## Volume per atom of Zn2SiGeN4 (Pc) as a function of strain along [001] under uniaxial stress

We seek the strain along [001] under uniaxial stress that brings the volume per atom of Zn2SiGeN4 (Pc) to 11.22 Å³, within 0.01 Å³, using SevenNet-0 calculations in SevenNet. Runs can be made only at -1, 0, +1 and +2 %.

First run, at 0 %: 11.13 Å³. It is known that stretching a crystal usually gives it more volume. With the value too low, the search moves to +1 %, which gives 11.18 Å³.

Estimate (straight line, last two runs): +1.8 %. Available setting closest to it: +2 %, with 11.24 Å³. The target 11.22 Å³ falls between the results for +1 % and +2 %, which are adjacent settings. Both miss the tolerance. Closest: +2 %, at 11.24 Å³. A straight line between the two results crosses the target near +1.7 %.